Goal: a volume per atom of 17.164 Å³ for La2InRu6Si3 (Pmm2), within 0.020 Å³, by adjusting the strain along [001] under uniaxial stress. Calculations: PBEsol, VASP. I have -3, -1.5, 0, +1.5 and +3 % to choose from when setting up runs, and nothing in between.

I started at -1.5 %, which gives 17.250 Å³.

The result so far is too high. Since stretching a crystal usually gives it more volume, I moved to -3 %, which gives 17.167 Å³. This lies within the tolerance, which ends the search after two runs.